We look for the pressure that brings the lattice parameter c of ScTaO4 (P-4m2) to 5.0469 Å within 0.0050 Å, using LDA in GPAW 26.7.0. The set of possible settings consists of 0, 2.5, 5, 7.5 and 10 GPa and nothing in between.

A first run at 0 GPa returns 5.0734 Å. We know that pressure usually shortens the lattice parameters. With the current value too high, this points to 2.5 GPa, which yields 5.0440 Å. This matches the target 5.0469 Å within the tolerance, so no further run is needed. The search uses two runs.